Using VASP and r2SCAN, we look for the share of N replaced by As at which the calculated mean nearest-neighbour distance of GaN (wurtzite) equals 2.24 Å, allowing a deviation of 0.03 Å. Keep in mind that runs are available only at 0, 16.7, 66.7, 83.3 and 100 %, so the answer has to be one of these values.

The first calculation, at 66.7 %, yields 2.14 Å. Because the result is too low and a single run says nothing about the direction, we add a run at 0 %. The result is 1.95 Å.

The last step went the wrong way, so we try 100 %, on the other side, which gives 2.45 Å. One of the runs at 66.7 % and 100 % is above the target and the other below, so we choose 83.3 % between them. The result is 2.24 Å. This lies within the tolerance of the target, so the search ends here.